For ZrO2 (P4_2/nmc), we search for the share of Zr replaced by Sn at which the band gap equals 5.02 eV within 0.10 eV. All runs use HSE06 in VASP 6.6.1. The set of possible settings consists of 0, 25, 50, 75 and 100 % and nothing in between.

We begin with 0 %. The result is 5.75 eV.
The run at the extreme setting returns a value above the target. This leaves settings on one side only, and the next candidate there is 50 %. It yields 5.09 eV.
That is close enough to the target 5.02 eV, and the search ends. It takes two runs in total.